Using UPET 0.3.1 with PET-OMat-S+D3(BJ), we search for the share of Zr replaced by Hf at which ZrSiS (P4/nmm) reaches a lattice parameter c of 7.976 Å, within 0.004 Å. Calculations are available only at the following settings: 0, 25, 50, 75 and 100 %.

A first run at 0 % yields 7.997 Å. Since the first run already sat at one end of the range of settings and its value was too high, the remaining candidates all lie on one side of it. Of these, 25 % comes next, and it gives 7.976 Å. The search therefore ends after two runs, since the result is within the tolerance.